Screening crystals that contain aluminium for a target formation energy

I looked for a formation energy of -1.8006 eV/atom, within 0.0800 eV/atom, among 15 crystals that contain aluminium. Each candidate was calculated in turn, using PBEsol in VASP 6.6.1.

These are the volumes per atom from earlier calculations, one per candidate.

```
candidate           volume per atom (Å³)
AlCdAgTe3 (Cm)                      31.4
Al2In2Sb3N (Cmm2)                   25.4
Al6GaP7 (R3m)                       20.4
Al2GaIn2P5 (Cm)                     22.2
AlCuAs2P2 (C2)                      18.5
Sc2AlRuO6 (P4/mmm)                  10.4
Al2CuPtRu2 (P-4m2)                  16.1
AlAg2Ru2As (P4mm)                   16.2
Al7SbAs6 (I-4m2)                    23.8
AlAgPt3O8 (R3m)                     11.7
Y2TiAlN4 (P-42m)                    14.2
YAl3P2N2 (Cm)                       16.2
AlInB2Sb4 (Cm)                      24.5
Y4Al2Si4SnPb (P-1)                  20.9
HfAlTlBi2 (P-4m2)                   31.0
```

Among crystals that contain aluminium, a larger volume per atom mostly goes with a higher formation energy. That guides the choice here. The first candidate was AlInB2Sb4. Its formation energy came out at 0.3936 eV/atom. That is too high, so I picked a crystal with a smaller volume per atom: Sc2AlRuO6, at 10.4 Å³. It gave -2.2195 eV/atom. A straight line through the last two results puts the target at a volume per atom of about 12.7 Å³. Of those left, AlAgPt3O8 comes nearest, at 11.7 Å³. It gave -0.8610 eV/atom. I stopped the search after three runs. We were aiming at -1.8006 eV/atom, and the crystal did not turn up. From the results and the search rule, its volume per atom should be between 10.4 Å³ and 11.7 Å³. There is no untried candidate in that range. The nearest result was for Sc2AlRuO6, at -2.2195 eV/atom.